Goal: find the strain along [001] under uniaxial stress that brings the volume per atom of MgScNO (P4/mmm) to 10.51 Å³ within 0.01 Å³, using WC calculations in SIESTA. My runs are limited to -2.4, -1.2, 0, +1.2 and +2.4 %.

A first calculation at 0 % yields 10.59 Å³. It is known that stretching a crystal usually gives it more volume. The value I have is too high, so I stepped to -1.2 % on the appropriate side and obtained 10.52 Å³. That is within tolerance, so I stopped there.